For CrClO (single layer), I searched for the biaxial strain in its plane that sets its mean nearest-neighbour distance to 2.110 Å, within 0.002 Å, using PBEsol in VASP 6.6.1. The settings available to me were limited to 0, +0.8, +1.6 and +2.4 %.

My first run, at +1.6 %, gives 2.100 Å. So far the value was too low. It is well established that stretching a crystal usually moves its atoms apart, so the next setting to try was +2.4 %, and it gave 2.110 Å. With 2.110 Å at +2.4 %, I have reached 2.110 Å within the tolerance, after two runs.